# Finding the biaxial strain in the (001) plane that gives Sr2MgWO6 (I4/m) a chosen volume per atom

The volume per atom of Sr2MgWO6 (I4/m) is to be brought to 12.075 Å³, within 0.020 Å³, by varying the biaxial strain in the (001) plane. Each run is an r2SCAN calculation in the unnamed code. The accessible settings are limited to -3, -2, -1 and 0 %.

The search starts at 0 %, which gives 12.364 Å³. The result so far is too high. As stretching a crystal usually gives it more volume, the search moves to -2 %, which yields 12.075 Å³. That is within the tolerance. The search stops here, after two runs.